## Search for a target formation energy among crystals that contain hydrogen

The aim is to identify, among 11 crystals that contain hydrogen, a crystal whose formation energy is -0.6279 eV/atom to within 0.1000 eV/atom. Candidates are calculated one after another with optB88-vdW using SIESTA 5.4.2.

Earlier calculations give the following values of mean nearest-neighbour distance for the candidates.

| candidate | structure | mean nearest-neighbour distance (Å) |
|---|---|---|
| MgCdHF3 | Cmcm | 1.91 |
| Ca2H2BrCl | P4mm | 2.52 |
| LiScH2F2 | R3m | 2.07 |
| NaH2N | P4_2/ncm | 1.41 |
| LiLaH2F2 | R3m | 2.09 |
| LiH2N | P4_2/ncm | 1.32 |
| Li2Au3H6 | C2/m | 1.76 |
| MgZnHF3 | Cmcm | 1.86 |
| AgH2N | P4_2/ncm | 1.42 |
| LiLuH2F2 | R3m | 2.18 |
| KH2N | P4_2/ncm | 1.49 |

For crystals that contain hydrogen, earlier results indicate that mean nearest-neighbour distance and formation energy mostly move in opposite directions. Candidates with a larger mean nearest-neighbour distance are therefore expected to have a lower formation energy.

The search starts with LiLaH2F2, which gives -2.2538 eV/atom. Since the result is below target, KH2N is chosen for its smaller mean nearest-neighbour distance of 1.49 Å. It gives -0.5519 eV/atom. This value lies within the tolerance, which identifies the crystal sought. The search stops after two runs.